## Screening crystals of space group R3m for a given effective hole mass

This section looks for a crystal among 13 crystals of space group R3m whose effective hole mass is 0.332 mₑ, give or take 0.040 mₑ. Candidates are calculated one by one with r2SCAN in the unnamed code. From earlier calculations, we have the following values of band gap for the candidates.

| candidate | band gap (eV) |
|---|---|
| Zn3AlInO6 | 1.9 |
| Si7Ge3 | 0.7 |
| Mg4CdSe2S3 | 2.7 |
| Al3B2AsP4 | 0.8 |
| Sc3GaInN5 | 1.5 |
| Zn2AlGaIn2O8 | 2.0 |
| Al2GaIn2N5 | 1.1 |
| ZnSe | 1.9 |
| ZnS | 2.7 |
| Cd5Te2Se2S | 0.5 |
| ZnPbTe2 | 0.8 |
| Al3GaInAs5 | 0.9 |
| ZrHf2TiO8 | 2.3 |

Looking at earlier results for crystals of space group R3m, a larger band gap usually comes with a larger effective hole mass. The search makes use of this. First up is Cd5Te2Se2S, which gives 0.235 mₑ. Since the result is below the target, the next candidate should have a larger band gap. We pick Al3B2AsP4 (0.8 eV), which gives 0.363 mₑ. It therefore matches the target of 0.332 mₑ, and the search is complete.